Among 9 crystals that contain selenium, we look for one with an effective hole mass of 1.116 mₑ ± 0.030 mₑ. Candidates are calculated one by one with PBEsol in GPAW. The band gap of every candidate is known from earlier calculations and listed below.

```
candidate    structure  band gap (eV)
ZnIn2Se4         P-42m           0.89
Sb4SeS3I4           Pm           1.20
Sb2SeSI2        Pmn2_1           1.16
Li3TaTe2Se2       Cmm2           1.97
Na3PSe4        P-42_1c           0.97
Sc4Cu4Se7S        Imm2           1.15
Cd3TeSeS            Cc           0.44
MgZnTeSe          Pmm2           1.22
CsK3Se2S4           Cm           1.06
```

Earlier results for crystals that contain selenium show that those with a larger band gap mostly have a larger effective hole mass. This guides the choice.

The first candidate is Sb4SeS3I4, with an effective hole mass of 0.813 mₑ.

The last result is below the target, so MgZnTeSe follows, whose band gap of 1.22 eV is larger. It yields 0.309 mₑ.

MgZnTeSe goes against the rule of thumb, since its result lies further from the target. The band gap alone does not decide the outcome. Since the value falls short of the target, we pick Li3TaTe2Se2, with a larger band gap of 1.97 eV. Its result is 1.116 mₑ.

This crystal is the match, and the search concludes.